Question: at what biaxial strain in the (010) plane does the band gap of PtBrCl (Cc) reach 0.293 eV, within 0.004 eV? I answered this with LDA calculations in PySCF. All calculations use structures relaxed previously with rev-vdW-DF2. There are no runs outside 0, +0.5, +1 and +1.5 %, so intermediate settings cannot be checked.

First run, at 0 %: 0.355 eV. Result of the first run is too high, and it was taken at the outermost setting. The search therefore continues on the only side left, with +0.5 %, giving 0.324 eV.

Fitting a line through the last two results puts the target near +1.00 %. I ran the nearest setting, +1 %: 0.295 eV. The target was 0.293 eV, and this result is within the tolerance, which ends the search.